Screening crystals that contain chlorine for a target band gap

Which of 8 crystals that contain chlorine reaches a band gap of 1.314 eV, within 0.100 eV? Candidates are calculated one after another with PBE in VASP.

The formation energy of each candidate is known from earlier calculations and is listed below.

| candidate | structure | formation energy (eV/atom) |
|---|---|---|
| Hg2AsCl | R3m | -0.173 |
| SiPb2N2Cl2 | C2/m | -0.379 |
| La2Te2BrCl | P2_1/c | -1.900 |
| Cs2BaPbCl6 | P4/mmm | -1.912 |
| Pt2NCl | P4_2 | 0.380 |
| Li6Se2ICl | P4/mmm | -1.236 |
| Cs2Ca2Br5Cl | I4/mmm | -2.115 |
| CdHgSbCl | P3m1 | -0.247 |

Among crystals that contain chlorine, a higher formation energy has mostly gone with a smaller band gap in earlier results. The search uses this to choose candidates.

Starting with Cs2Ca2Br5Cl, the calculated band gap is 4.420 eV. The result is above target. Next is CdHgSbCl, with a higher formation energy of -0.247 eV/atom, giving 0.000 eV. Li6Se2ICl follows, chosen for its lower formation energy of -1.236 eV/atom. Result: 3.333 eV. The last two results, joined by a straight line, point to a formation energy of about -0.637 eV/atom. Next is SiPb2N2Cl2 (-0.379 eV/atom): 2.521 eV. The search rule, applied to the data collected, narrows the required formation energy to between -0.379 eV/atom and -0.247 eV/atom. None of the candidates still untested lies inside these limits. SiPb2N2Cl2 came closest, with 2.521 eV. The search is therefore stopped without a crystal that meets the target of 1.314 eV.